## Picking a crystal by density from crystals of space group Fmmm

Among 9 crystals of space group Fmmm, I want the one whose density comes to 14.92 g/cm³ within 0.40 g/cm³. The density is calculated with PET-OMAD-S in UPET, candidate by candidate.

The mean atomic mass of each candidate, known before the search:

```
candidate	mean atomic mass (u)
WMo2	125.2
Ta3W2	182.1
CaCu2Si2	44.7
TiW2	138.5
Ca3Mg5C16	18.1
ZrTaSi	100.1
ScNbSi	55.3
W2MoSi6	70.2
TaMoSi	101.7
```

For crystals of space group Fmmm, earlier results suggest that the density is mostly higher where the mean atomic mass is higher. I pick candidates on that basis.

1. The first crystal I calculate is W2MoSi6, with a density of 8.74 g/cm³.
2. Too low, so next a crystal with a higher mean atomic mass: WMo2, at 125.2 u. It gives 13.45 g/cm³.
3. Linear estimate: a mean atomic mass of about 142.4 u. Among the remaining crystals TiW2 comes closest at 138.5 u. It gives 14.67 g/cm³.

It matches 14.92 g/cm³ within the tolerance, so this is the crystal I wanted.